Finding a crystal with a given lattice parameter a among crystals of space group F-43m that contain platinum

Using SevenNet-l3i5 in SevenNet 0.13.0, we calculate the lattice parameter a of 13 crystals of space group F-43m that contain platinum one at a time until we find one that reaches 6.0833 Å within 0.0400 Å.

For each candidate the mean atomic mass is already known, as the following table shows.

| candidate | mean atomic mass (u) |
|---|---|
| CuPdPtSn | 120.94 |
| LiMgPtSn | 86.26 |
| GaNiCuPt | 96.76 |
| CuAuPtSn | 143.58 |
| CuAgPtSn | 121.30 |
| Li2PtSb | 82.68 |
| LaCdCuPt | 127.49 |
| GdCdHgPt | 166.33 |
| Li2GaPt | 69.67 |
| Cu2AuPt | 129.79 |
| InCuPtSn | 123.04 |
| YZrPt4 | 160.08 |
| Fe2PtSn | 106.37 |

Among crystals of space group F-43m that contain platinum, a higher mean atomic mass has mostly gone together with a larger lattice parameter a in earlier results. We use this trend to decide which candidate to try next.

1. We start with LiMgPtSn, whose lattice parameter a comes out as 6.4987 Å.
2. Since the result is too high, Li2GaPt comes next. Its mean atomic mass of 69.67 u is lower. The calculation gives 6.0675 Å.

This crystal thus meets the target of 6.0833 Å within the tolerance, and the search is complete after two runs.